The question for this part of the work was which of 14 crystals that contain molybdenum reaches a mean nearest-neighbour distance of 2.438 Å, within 0.020 Å. We answered it with PBEsol calculations in the unnamed plane-wave code, one candidate after another. The table below gives the mean atomic mass of each candidate, which was known before the search began.

| candidate | mean atomic mass (u) |
|---|---|
| V5Mo3 (P4/mmm) | 67.8 |
| TaPt2Mo5 (P-4m2) | 131.4 |
| Zr2VMo2N5 (R3m) | 49.5 |
| NbMoN2 (Pnnm) | 54.2 |
| W4MoSi7Ge3 (Cm) | 83.1 |
| VMoSiGe3 (Cm) | 65.5 |
| Rh8Mo (I4/mmm) | 102.1 |
| TaW2Mo (P4mm) | 161.1 |
| Nb2Mo3N5 (P-6m2) | 54.4 |
| AgMo (CsCl type) | 101.9 |
| Co9Mo (P-6m2) | 62.6 |
| RuMoSi4 (P4/mmm) | 51.6 |
| Mo2P3 (P-6m2) | 57.0 |
| Ta3WMo2 (Amm2) | 153.1 |

Among crystals that contain molybdenum, a higher mean atomic mass has generally gone together with a larger mean nearest-neighbour distance in earlier results, so the search was steered accordingly.

The first candidate was Nb2Mo3N5, whose mean nearest-neighbour distance came out as 2.178 Å. As that fell short of the target, AgMo followed, a crystal with a higher mean atomic mass (101.9 u), and it gave 2.751 Å. A straight line through the last two results puts the target at a mean atomic mass of about 76.0 u. Of the remaining candidates, W4MoSi7Ge3 comes nearest with 83.1 u, and it gave 2.599 Å. Following a straight line through the previous two results, we looked for a mean atomic mass near 63.2 u. The best match left was Co9Mo, with 62.6 u, and it gave 2.440 Å. This is the crystal that was sought, so the search ended here after four runs.